Selecting from crystals of space group R3m by transverse speed of sound

The task is to find, among 9 crystals of space group R3m, a crystal whose transverse speed of sound is 1.8 km/s, with a tolerance of 0.1 km/s. Each candidate is calculated in turn using HSE06 in the unnamed plane-wave code.

Earlier calculations give the mean nearest-neighbour distance for every candidate, as set out in the following table.

| candidate | mean nearest-neighbour distance (Å) |
|---|---|
| BiSb7 | 2.91 |
| CdTe | 2.84 |
| ZnTe | 2.66 |
| ZnS | 2.35 |
| MgTe | 2.80 |
| ZnSe | 2.47 |
| Ti7NbC4 | 2.09 |
| GaIn3Sb2P2 | 2.58 |
| Ti7TaC4 | 2.09 |

Within crystals of space group R3m, earlier calculations suggest that a larger mean nearest-neighbour distance usually comes with a lower transverse speed of sound. That tendency guides which candidate is tried next.

Starting with ZnSe, we obtain a transverse speed of sound of 2.4 km/s. As the result lies above the target, the next choice is ZnTe, with a larger mean nearest-neighbour distance of 2.66 Å. It gives 2.1 km/s. From the last two results, a straight line suggests a mean nearest-neighbour distance of about 2.85 Å. The remaining candidate closest to this is CdTe (2.84 Å), giving 1.6 km/s. The last two results, taken on a straight line, point to a mean nearest-neighbour distance of about 2.77 Å. We therefore take MgTe, whose mean nearest-neighbour distance of 2.80 Å is nearest, and obtain 1.9 km/s. This crystal meets the requirement, and the search is complete.